**Tuning the biaxial strain in the (110) plane to reach a chosen mean nearest-neighbour distance for Cu2HgGeS4 (I-42m)**

Task: find the biaxial strain in the (110) plane that gave Cu2HgGeS4 (I-42m) a mean nearest-neighbour distance of 2.3049 Å, to within 0.0008 Å. The calculations were done with PBEsol in the unnamed code. Only -1, -0.5, 0, +0.5 and +1 % were open to calculation, so the answer had to be chosen from among these values.

A first run was made at 0 %. It gave 2.3010 Å. The result so far was too low. Since stretching a crystal usually moves its atoms apart, the next run used +1 %, which gave 2.3083 Å. Treating the last two results as lying on a straight line gave an estimate of about +0.53 %, so the next run was made at +0.5 %, yielding 2.3046 Å. This was within the tolerance of the target, and the search ended after three runs.

The following table summarises the runs in the order in which they were done.

| strain (%) | mean nearest-neighbour distance (Å) |
|---|---|
| 0 | 2.3010 |
| 1 | 2.3083 |
| 0.5 | 2.3046 |